### Volume per atom of SnSiO4 (P-42_1m) as a function of biaxial strain in the (001) plane

A target volume per atom of 9.99 Å³, with a tolerance of 0.02 Å³, is set for SnSiO4 (P-42_1m). The required biaxial strain in the (001) plane is located by calculations with rigid-ion Morse in LAMMPS. The available settings are limited to -0.75, 0, +0.75 and +1.5 %.

At +0.75 %, a value of 10.19 Å³ is obtained in the first run. The value obtained so far is too high. Since stretching a crystal usually gives it more volume, 0 % was run next, and 10.08 Å³ was obtained. From a straight line through the two most recent results, the target is expected near -0.61 %. At -0.75 %, the closest available setting, 9.98 Å³ is obtained. The result is close enough to 9.99 Å³, so the search is ended. In total, three runs were made.